Here is a search problem. For Y2GaInO6 (P-6m2), at which pressure does the band gap come to 2.47 eV within 0.02 eV? The runs use PBEsol in VASP. Only the settings 0, 2, 4 and 8 GPa are open to us, so we work with these.

Our first try is at 8 GPa, and it comes out at 2.54 eV. We began at one end of the range and got a value above the target. The search can only continue in one direction now. Trying 2 GPa gives 2.36 eV. A linear estimate from the last two runs puts the target at roughly 5.7 GPa. The nearest setting we can use is 4 GPa, which gives 2.42 eV. The target of 2.47 eV lies between the results for 4 GPa and 8 GPa, which are neighbours among the available settings, but neither result is within the tolerance. The closest is 4 GPa, with 2.42 eV. A straight line between the two results would reach the target at about 5.7 GPa.